### Finding the biaxial strain in the (010) plane that gives YTaO4 (P2/c) a chosen mean nearest-neighbour distance

The aim is to find the biaxial strain in the (010) plane at which YTaO4 (P2/c) has a mean nearest-neighbour distance of 1.998 Å, to within 0.001 Å. Each trial setting is calculated with PET-OMat-S using UPET. Runs are available at -1, 0, +1 and +2 % and at no other settings.

At 0 %, the starting point, the calculation yields 1.990 Å.

The value obtained so far is too low. Since stretching a crystal usually moves its atoms apart, the next run uses +1 %, which gives 1.998 Å.

That is within the tolerance, and the search stops here, after two runs in total.